**Tuning the pressure of ZrC (CsCl type) by volume per atom**

Goal: a pressure of -0.9 GPa (within 0.3 GPa) for ZrC (CsCl type), reached by changing the volume per atom. Calculations were done with PBE in the unnamed code. Calculations could be set up at 11.799, 12.48, 12.507 and 14.675 Å³ and at no other settings.

A first run was made at 14.675 Å³ and gave -22.4 GPa. Because a smaller volume means a higher pressure and the last result was too low, the next setting followed directly: 12.48 Å³. Its run gave 0.0 GPa.

Drawing a straight line through the last two results put the target near 12.568 Å³. The closest setting we could use was 12.507 Å³. It gave -0.7 GPa. It lay within the tolerance, and the search stopped there.